## Finding the biaxial strain in the (001) plane that gives Mn3In2Re3C2 (P-4m2) its wanted density

Calculations with PBEsol in the unnamed plane-wave code tell us at which biaxial strain in the (001) plane the density of Mn3In2Re3C2 (P-4m2) equals 13.05 g/cm³ within 0.04 g/cm³. Only the settings -4.5, -3, -1.5 and 0 % are available for a run, and the search stays within them.

The search begins at −1.5 %, which gives 12.77 g/cm³. The current result is too low. Since stretching a crystal usually lowers its density, the next run moves to −4.5 %, which gives 13.28 g/cm³. Drawing a straight line through the last two results, we expect the target at about −3.1 %. The closest setting we can use is −3 %, which yields 13.04 g/cm³. That is close enough to the target of 13.05 g/cm³, and the search ends here.